### Screening crystals that contain tin by volume per atom

The question is which of 11 crystals that contain tin has a volume per atom of 12.327 Å³, within 0.700 Å³. The volume per atom is calculated for one candidate at a time with PBEsol in VASP 6.6.1.

The candidates and their known mean atomic masses are:

```
candidate   structure  mean atomic mass (u)
Ge3SnSe4         Cmmm                    82
SiGe4Sn3         P3m1                    84
Si2SnPbC2        Imm2                    68
Si3GeSn2N8         Cc                    36
GeSnC12           R3m                    24
Lu2Sn2O7        Fd-3m                    64
Zr3SnO8           R-3                    43
Cu4PdSn         F-43m                    80
GeSnTeS3           P1                    69
Mg2CdSn         F-43m                    70
SrInSn       P6_3/mmc                   107
```

For crystals that contain tin, earlier results suggest that a higher mean atomic mass mostly goes with a larger volume per atom, and the choice of candidates follows this.

Starting with SrInSn, the volume per atom is 30.368 Å³. Since the value is too high, a lower mean atomic mass is needed. Zr3SnO8 has 43 u and gives 11.489 Å³. Below target. The next choice is Lu2Sn2O7, with a higher mean atomic mass of 64 u, giving 12.232 Å³. That matches the target of 12.327 Å³, and the search stops after three runs.